Using SevenNet-0 in SevenNet 0.13.0, I searched 8 crystals of space group I4/mmm that contain phosphorus for a maximum zone-centre phonon frequency without LO shift of 237 cm⁻¹, within 9 cm⁻¹, one calculation at a time.

I started from earlier calculations, which provide the mean nearest-neighbour distance of every candidate, as listed below.

| candidate | mean nearest-neighbour distance (Å) |
|---|---|
| Hf2TiP2O | 2.3280 |
| BaMnBiP | 2.8920 |
| Mg2ScPO2 | 2.1884 |
| Zr4P4C | 2.4607 |
| BaMnSbP | 2.7939 |
| In3Sb2P | 2.8166 |
| Sr2Ti2P2OF2 | 2.3438 |
| BaMnAsP | 2.6723 |

To pick the next candidate, I leaned on a pattern seen in earlier results for crystals of space group I4/mmm that contain phosphorus: where the mean nearest-neighbour distance is larger, the maximum zone-centre phonon frequency without LO shift is mostly lower.

I started with Sr2Ti2P2OF2, which gives 438 cm⁻¹.

That is too high, so next comes a crystal with a larger mean nearest-neighbour distance: In3Sb2P, with 2.8166 Å. It gives 234 cm⁻¹.

This is the crystal I was looking for, and the search ends after two runs.